### Finding the pressure at which BeTe (zinc blende) has the desired density

At what pressure does the density of BeTe (zinc blende) reach 5.310 g/cm³, within 0.020 g/cm³? This is determined by calculations with PBEsol in VASP. Runs can be carried out at the following settings only: 0, 2, 4 and 6 GPa.

The initial run at 0 GPa gives a value of 5.134 g/cm³.

It is known that pressure raises the density. With the current value too low, this points to 2 GPa as the next setting, which gives 5.296 g/cm³. The target is 5.310 g/cm³, and this result falls within the tolerance. The search ends after two runs.